At which biaxial strain in the (001) plane does the volume per atom of CuAg2Sn (P2_1/m) come to 17.821 Å³, within 0.002 Å³? Calculations with PET-OMat-S in UPET are used to answer this. Calculations are available only at the following settings: -2.4, -1.2, 0, +1.2 and +2.4 %.

Starting at -1.2 %, the result is 17.827 Å³.

Because stretching a crystal usually gives it more volume, a value that is too high points the search towards -2.4 %, where the result is 17.821 Å³. This is within the tolerance, and the search ends after two runs.